# Target density within a set of crystals of four elements

We look for a crystal among 15 crystals of four elements with a density of 5.7 g/cm³, to within 0.1 g/cm³. Each run covers one candidate, with GFN1-xTB in tblite 0.8.0.

Each candidate's mean atomic mass is known beforehand:

```
candidate    structure  mean atomic mass (u)
Al3GaBAs5          R3m                 53.61
Ga8Sb2As3P3         Pm                 69.94
HfTi3C3N           R3m                 46.52
SiGe4Sn2Pb          Pm                 95.40
AlGa2In3P6          Cm                 58.06
Al3InAsP3           Cm                 45.45
AlB5As2N4         P3m1                 23.91
TaSi3Ge3C         Pmm2                 61.89
In3BAs2P2           Cm                 70.88
Al2GaInP4         P3m1                 45.30
Si3Ge2PbC6        P31m                 42.40
Al6GaSbAs6          Cm                 57.35
Al3GaAsP3          R3m                 39.81
GaIn5As5P         P3m1                 87.45
In7SbAs2P4          Cm                 85.66
```

The choice is guided by earlier results for crystals of four elements: there, a higher mean atomic mass mostly means a higher density.

The first candidate is Ga8Sb2As3P3, with a density of 4.7 g/cm³.

This is too low, so next is a crystal with a higher mean atomic mass: In7SbAs2P4, with 85.66 u. It gives 5.1 g/cm³.

Below target. The next candidate, SiGe4Sn2Pb, has a higher mean atomic mass of 95.40 u and gives 5.7 g/cm³.

This is the crystal that was looked for, and the search ends.